## Searching crystals that contain indium for a chosen band gap

The task is to find, among 13 crystals that contain indium, a crystal whose band gap is 0.44 eV, to within 0.06 eV. Each candidate is calculated in turn with r2SCAN in VASP. These calculations start from structures that had been relaxed with PBEsol, not with the method used for the values themselves.

We start from the mean atomic mass, which is known for all candidates. It is listed here:

```
candidate           mean atomic mass (u)
ScZnInC2 (P-4m2)                      50
In2BSb3 (Imm2)                       101
AlInB10As12 (Cm)                      48
InB3N4 (P-43m)                        25
CrIn2O4 (spinel)                      49
AlGaIn3As5 (Cm)                       82
InCuPt2 (P4/mmm)                     142
Al5Ga2InAs6P2 (Pm)                    56
AlGa4In2Sb7 (Imm2)                    99
Ga2InHg3C3 (P-62m)                    99
Sc5InN6 (P2/m)                        35
GaInAs2 (Pm)                          84
GaInCdO4 (R3m)                        52
```

The choice is guided by earlier results for crystals that contain indium. In these, a higher mean atomic mass mostly comes with a smaller band gap.

We begin with Sc5InN6. Its band gap comes out as 0.90 eV. Too high. CrIn2O4, with a higher mean atomic mass of 49 u, comes next. It yields 0.00 eV. A straight line through the last two results puts the target at a mean atomic mass of about 42 u. Of the remaining candidates, AlInB10As12 comes nearest, with 48 u, and gives 0.40 eV. With this result the search ends: this crystal is the one that was looked for.